# Selecting from films that contain tin by work function

Among 9 films that contain tin, we seek one with a work function of 4.272 eV (within 0.020 eV). Candidates are calculated singly, with PBEsol in GPAW 26.7.0, until one meets this.

For each candidate, the mean nearest-neighbour distance is already known from previous calculations. These values are collected below.

```
candidate       crystal structure                     film  mean nearest-neighbour distance (Å)
GeSnSb2(11-20)                R3m                    4.8 Å                               2.8070
Li2AgSn2(001)            I4_1/amd                    9.9 Å                               2.7335
AuPdSn8(010)                 C222                   11.6 Å                               2.7670
PdSn(010)                    Pnma                    7.8 Å                               2.6452
LuAuSn(110)          half-Heusler                   11.6 Å                               2.8146
TiCo2Sn(110)              Heusler                    6.4 Å                               2.4908
In4Au3Sn8(001)                  –  10 Å, In at the surface                               2.7449
Ni2CuSn(100)                 Ama2                    6.4 Å                               2.5383
TiFe2Sn(110)              Heusler                    6.3 Å                               2.5288
```

The choice is guided by earlier results for films that contain tin, in which those with a larger mean nearest-neighbour distance mostly have a smaller work function.

For the first candidate, In4Au3Sn8(001), the work function comes out at 3.915 eV. Since the value falls short of the target, the next candidate should have a smaller mean nearest-neighbour distance. This is Ni2CuSn(100), at 2.5383 Å, which yields 4.758 eV. From the last two results, a straight line suggests a mean nearest-neighbour distance of about 2.6574 Å. The remaining candidate closest to this is PdSn(010) (2.6452 Å), giving 4.481 eV. The last two results, taken on a straight line, point to a mean nearest-neighbour distance of about 2.7259 Å. We therefore take Li2AgSn2(001), whose mean nearest-neighbour distance of 2.7335 Å is nearest, and obtain 3.973 eV. This brings the search to a close after four runs. The target was 4.272 eV, and the results indicate that the wanted crystal should have a mean nearest-neighbour distance between 2.6452 Å and 2.7335 Å. Since no untried candidate lies between these values, nothing further is computed. The best approach came from PdSn(010), at 4.481 eV.